## Matching a wanted substitution energy within point defects in crystals that contain gallium

I looked for a crystal among 12 point defects in crystals that contain gallium whose substitution energy is 1.734 eV to within 0.100 eV, computing one at a time with r2SCAN+rVV10 in the unnamed plane-wave code. Earlier calculations give the change in volume per atom of each candidate:

```
candidate    crystal structure                      defect  change in volume (%)
YGa2N3                    P3m1  Al-doped, cell of 24 atoms                 -0.67
Ga3InP4                   Amm2  Zn-doped, cell of 32 atoms                 -1.88
ScGaSiGeO7                  P1  Sn-doped, cell of 44 atoms                  2.30
Ti3Ga                 P6_3/mmc  Al-doped, cell of 24 atoms                  0.44
Ga3InAs4                  Amm2  Hg-doped, cell of 32 atoms                 -0.26
Zn2GaCuS4                I-42m  Ag-doped, cell of 32 atoms                  1.08
Al2Ga4PN5                 P3m1  Zn-doped, cell of 48 atoms                  0.12
Zn2GaNO2                Cmc2_1  Ge-doped, cell of 36 atoms                  0.75
AlGa3O6                     R3  Ge-doped, cell of 40 atoms                  1.20
GaAlN2                    P3m1   C-doped, cell of 48 atoms                  0.54
Al3Ga4As5P2                R3m  Fe-doped, cell of 42 atoms                 -0.05
ZnGa2S4                  P-42m  As-doped, cell of 28 atoms                  1.43
```

The choice uses a trend from earlier results for point defects in crystals that contain gallium: where the change in volume per atom is larger, the substitution energy is mostly higher too.

1. I started with Zn-doped Al2Ga4PN5. Its substitution energy comes out as 2.061 eV.
2. Since the value is too high, the next candidate is Hg-doped Ga3InAs4, whose change in volume per atom is smaller (-0.26 %). Result: 1.500 eV.
3. Joining the last two results by a straight line, the target falls at a change in volume per atom of about -0.10 %. Next is Fe-doped Al3Ga4As5P2, at -0.05 %: 1.732 eV.

This crystal fits, so the search stops.